**Control of density of states near the Fermi level in MnNiAs (half-Heusler) by thickness of a film with (110) faces**

Using LDA in SIESTA 5.4.2, runs at several settings of the thickness of a film with (110) faces are made until the density of states near the Fermi level of MnNiAs (half-Heusler) lies within 0.010 states/eV per atom of 0.654 states/eV per atom. All calculations start from structures relaxed with PBE. Calculations are available only at 4, 6, 8 and 10 Å.

At 8 Å, the first run yields 0.430 states/eV per atom.

This lies below the target, and the direction is not yet known. The second run, at 10 Å, gives 0.408 states/eV per atom.

The wrong direction was taken. At 4 Å, on the other side, the value is 0.650 states/eV per atom.

With this result inside the tolerance, the search is complete after three runs.